**Matching a wanted ionisation energy across films with (001) faces**

Among 17 films with (001) faces, we look for one with an ionisation energy of 4.5 eV, to within 0.1 eV. Candidates are calculated one after another with PBEsol in GPAW. From earlier calculations, the candidates have the following band gaps:

| candidate | crystal structure | film | band gap (eV) |
|---|---|---|---|
| ZnP2(001) | P4_12_12 | 18.4 Å | 1.3 |
| Ba2Ca3Cl10(001) | – | 10 Å, Ba at the surface | 4.2 |
| BiSeCl(001) | Pnma | 15.0 Å | 1.6 |
| SiGe(001) | C2/m | 6.7 Å, H-capped | 1.4 |
| SrF2(001) | Pnma | 14.8 Å | 6.2 |
| TiO2(001) | Pbcn | 7.3 Å | 2.2 |
| PtI2(001) | P2_1/c | 10.0 Å | 0.5 |
| Sc2InN3(001) | Immm | 14.4 Å | 0.3 |
| BaCl2(001) | Pnma | 14.0 Å | 5.1 |
| Mg6SiGe2(001) | Immm | 13.5 Å | 0.3 |
| HfTiO4(001) | P2_1 | 15.1 Å | 2.6 |
| LuAgSe2(001) | P2_12_12_1 | 13.4 Å | 1.0 |
| GeTe(001) | P4/nmm | 8.8 Å | 0.4 |
| SiSn(001) | Pmma | 6.0 Å, H-capped | 1.0 |
| Rb2CuBr2Cl2(001) | Cmce | 3.6 Å | 0.6 |
| InI(001) | – | 12 Å, In at the surface | 1.4 |
| Sc3Al2N5(001) | – | 11 Å, Al at the surface | 0.2 |

Guide for the search: in earlier results for films with (001) faces, a larger band gap mostly came with a higher ionisation energy.

1. We start with InI(001) and obtain 5.1 eV.
2. Above the target: the next choice is Mg6SiGe2(001), with a smaller band gap of 0.3 eV, giving 3.9 eV.
3. Too low, so we move to a larger band gap. For ZnP2(001), with 1.3 eV, the result is 5.0 eV.
4. Too high, so we move to a smaller band gap. For GeTe(001), with 0.4 eV, the result is 4.5 eV.

This crystal is the one sought, and the search ends.